To find which of 12 crystals of three elements has a minimum optical phonon frequency of 46 cm⁻¹ within 5 cm⁻¹, candidates are calculated singly with PET-MAD-S 1.6 in UPET.

The table lists the bulk modulus of each candidate from earlier calculations.

```
candidate  structure  bulk modulus (GPa)
ZnCdSi         P-6m2                  61
MgCd4Se5       I-4m2                  48
Nb4CN3          P3m1                 211
Mo3Si5C8        P3m1                 211
Si3Ge5Sn2      I-4m2                  65
Cs3RbBr4       Im-3m                  14
Ca4SnBi         P4mm                  30
LaTeF         P4/nmm                  71
GeSnC14         Imm2                 280
YSc2P3        P4/mmm                  91
In2TeS        Pmn2_1                  26
YSc2N3          C2/m                 167
```

Among crystals of three elements, a higher bulk modulus has mostly gone with a higher minimum optical phonon frequency in earlier results. The search uses this to pick the next candidate.

The search starts with LaTeF, which gives 63 cm⁻¹.

With the value too high, the next candidate is MgCd4Se5, with a lower bulk modulus (48 GPa). It yields 36 cm⁻¹.

A straight line through the last two results puts the target at a bulk modulus of about 57 GPa. ZnCdSi comes nearest among those left, at 61 GPa, and gives 14 cm⁻¹.

With ZnCdSi, the result moves the wrong way despite the rule of thumb, so the bulk modulus does not explain everything. The search proceeds. Since the value is below the target, Si3Ge5Sn2 is chosen for its higher bulk modulus of 65 GPa. Its result is 48 cm⁻¹.

This is the crystal that was looked for, and the search ends.